Among 8 crystals of space group P3m1, we seek one whose minimum direct gap is 3.012 eV within 0.100 eV, calculating candidates one by one with LDA in VASP. Geometries come from a separate, earlier relaxation with PBEsol. The search can draw on the mean atomic mass, which is known for every candidate:

```
candidate  mean atomic mass (u)
SiC                       20.05
ScAlN2                    24.99
ZnCd3Se4                  89.81
AlIn2AsP2                 65.58
ScGaN2                    35.67
GaAlAs2                   61.64
Cu5AuI6                  106.34
AlBN2                     16.45
```

Earlier results for crystals of space group P3m1 show that those with a higher mean atomic mass mostly have a smaller minimum direct gap, and this guides the choice of candidates. The search opens with ZnCd3Se4, at 0.452 eV. Since the result falls short of the target, the next choice is ScGaN2, whose mean atomic mass of 35.67 u is lower. It yields 2.301 eV. A value that is too low calls for a lower mean atomic mass, so SiC, whose mean atomic mass is 20.05 u, is calculated next, giving 3.073 eV. This is the crystal that matches 3.012 eV, found after three runs.